# Picking one of the crystals that contain zirconium by its formation energy

The search covers 15 crystals that contain zirconium, looking for a formation energy of -0.78 eV/atom within 0.10 eV/atom. I calculated the formation energy for one candidate at a time, with PBEsol in VASP.

For each candidate, the mean atomic mass is already known, as listed below.

```
candidate	structure	mean atomic mass (u)
ZrHfTiNbO8	Pm	45
SrZrO3	Pnma	45
Ba2Zr2Ge3O12	R-3	46
ZrZnO3	C2/m	41
LuZrHf2	P-6m2	156
ZrHfO4	Cm	56
ZrV2C3	I4/mmm	38
ZrNb3	P2/m	92
ZrHf2SiO8	I-4m2	50
Zr2AuIrSn2	R3m	135
ZrSiS	P4/nmm	50
ZrPt	CsCl type	143
ZrGe2O	Cmmm	63
ZrVSnC	P3m1	68
ZrTiO4	I4_1/amd	34
```

The choice is guided by earlier results for crystals that contain zirconium: in those, a higher mean atomic mass mostly came with a higher formation energy. Starting with ZrZnO3, the calculated formation energy is -2.65 eV/atom. This is less than the target, which points toward a higher mean atomic mass. ZrNb3, with 92 u, gives 0.06 eV/atom. From a linear estimate based on the last two results, a mean atomic mass of about 76 u is needed. Among the remaining crystals ZrVSnC, at 68 u, is nearest to that. It gives 0.84 eV/atom. This time the rule of thumb failed: ZrVSnC ended up further from the target. Clearly there is more to it than the mean atomic mass, but the search continues. Next, with a lower mean atomic mass: ZrHfTiNbO8 (45 u), giving -3.21 eV/atom. A linear estimate from the last two runs gives a mean atomic mass of roughly 59 u. The nearest crystal still available is ZrHfO4 (56 u), with a result of -3.54 eV/atom. The rule of thumb did not hold for ZrHfO4, whose value moved away from the target. The mean atomic mass is only part of the picture, and the search goes on. Since the value falls short, the next candidate is ZrGe2O, whose mean atomic mass of 63 u is higher. The result is -0.87 eV/atom. This is close enough to the target of -0.78 eV/atom, so the search ends here, after six runs.